Data on Al2InAsP2 (P3m1): shear strain between [1-100] and [11-20] and the resulting minimum direct gap

Runs with LAK in VASP are used to find the shear strain between [1-100] and [11-20] at which Al2InAsP2 (P3m1) has a minimum direct gap of 1.764 eV, to within 0.008 eV. Calculations are available only at the following settings: 0, +1.12, +2.25 and +3.38 %.

A first calculation at 0 % gives 1.865 eV.

The search proceeds to +2.25 % and obtains 1.768 eV. This follows from the first run, made at the edge of the range, having returned too high a value, which left only one side to explore.

As this falls within the tolerance, the search is complete.